At which strain along [1-100] under uniaxial stress does HfSe2 (CdI2 type) have a uniaxial stress of 1.75 GPa? A deviation of up to 0.20 GPa is accepted. The search uses rVV10 calculations run in VASP 6.6.1. Runs are possible only at the following settings: -1.6, -0.8, +0.8 and +1.6 %.

The first setting is +0.8 %. It yields 0.82 GPa. The current value is too low. It is known that more stretching needs more tensile stress. The next setting is chosen on that basis. The run uses +1.6 %. It gives 1.63 GPa. The condition is fulfilled. No further runs are needed.